# Matching a wanted band gap within crystals of space group P6_3/mmc: a computational search

We search 8 crystals of space group P6_3/mmc for one with a band gap of 3.931 eV (to within 0.200 eV), calculating candidates one by one with rSCAN in Quantum ESPRESSO. Structural relaxation was done separately, with PBEsol. For all candidates, the mean atomic mass is known in advance:

| candidate | mean atomic mass (u) |
|---|---|
| WMoN2 | 76.95 |
| YAlO3 | 32.78 |
| MoB2 | 39.19 |
| KS | 35.58 |
| LiS | 19.50 |
| TiO2 | 26.62 |
| NaS | 27.52 |
| SiO2 | 20.03 |

Among crystals of space group P6_3/mmc, a higher mean atomic mass has mostly gone with a smaller band gap in earlier results. We use this to pick candidates.

The first result, for SiO2, is 5.972 eV. To bring the value down, the search moves to a higher mean atomic mass and takes MoB2 (39.19 u), which gives 0.000 eV. Fitting a straight line to the last two results gives a mean atomic mass near 26.58 u. Running TiO2, at 26.62 u, yields 3.951 eV. That matches the target of 3.931 eV, so this is the crystal sought.